Which of 15 single layers has an electron affinity of 5.52 eV, within 0.08 eV? The electron affinity is calculated with rSCAN in VASP 6.6.1, one candidate at a time. Before these calculations, the structures had already been relaxed with PBEsol. Each candidate's band gap is already known from past calculations. The table gathers them in one place.

```
candidate,band gap (eV)
WMo2Se2S4,1.85
GaTe,1.76
Hf3Se2S4,1.14
PtSnS4,1.48
YCl3,5.68
NbReWMoS8,1.24
WMo2Te2S4,1.62
BiCl3,3.84
GaS,3.01
GaIn2Te3,1.91
ZrTiSe4,0.00
As2O3,4.58
As2Te3,0.92
As2S3,2.25
GaSe,2.42
```

Among single layers, a larger band gap usually goes with a smaller electron affinity. The search uses this as a guide.

The first calculation is for YCl3. It yields 3.13 eV. That is too low, so the next candidate should have a smaller band gap. The choice is WMo2Te2S4, whose band gap is 1.62 eV. It gives 3.79 eV. The result falls short. We turn to a crystal with a smaller band gap: ZrTiSe4, at 0.00 eV. Its result is 5.50 eV. This crystal matches 5.52 eV closely enough. The search is over.